Searching crystals that contain cadmium for one with a wanted formation energy

To find, among 10 crystals that contain cadmium, the one with a formation energy of −1.4529 eV/atom, within 0.0600 eV/atom, I calculated the candidates one by one using PBE in Quantum ESPRESSO. The following table gives the mean nearest-neighbour distance of all the candidates, as found in earlier calculations.

```
candidate   structure  mean nearest-neighbour distance (Å)
Cd4B3SbO10         Cm                                 1.66
ScCd3Ag4        Im-3m                                 2.95
Cd6TeSe2S3       P3m1                                 2.62
Ti2MnCdO6          R3                                 1.95
TiCdSeC          Pmm2                                 2.19
CdZnS2          P-4m2                                 2.42
Cd4Hg2Te5S       P3m1                                 2.80
Al2CdTe4          I-4                                 2.69
CdSnTeS        P4/mmm                                 2.90
MgZn3Cd2O6       P31m                                 2.02
```

Earlier results for crystals that contain cadmium show that those with a larger mean nearest-neighbour distance mostly have a higher formation energy, and I used this to guide the choice.

For Ti2MnCdO6, the first one I calculated, the result was −2.3454 eV/atom. That is too low, so next I took a crystal with a larger mean nearest-neighbour distance: CdZnS2, whose mean nearest-neighbour distance is 2.42 Å. It gave −0.7126 eV/atom. A linear estimate from the last two results gives a mean nearest-neighbour distance of roughly 2.21 Å, so I took TiCdSeC, the nearest of those left at 2.19 Å, and got −0.1009 eV/atom. The result for TiCdSeC moved away from the target, against the rule of thumb, so the mean nearest-neighbour distance is clearly not all that counts. I carried on with the search from there. Since the result was above the target, I moved to MgZn3Cd2O6, with a smaller mean nearest-neighbour distance of 2.02 Å, and got −1.4522 eV/atom. This time the result was −1.4522 eV/atom for MgZn3Cd2O6, close enough to −1.4529 eV/atom, and four runs had been enough.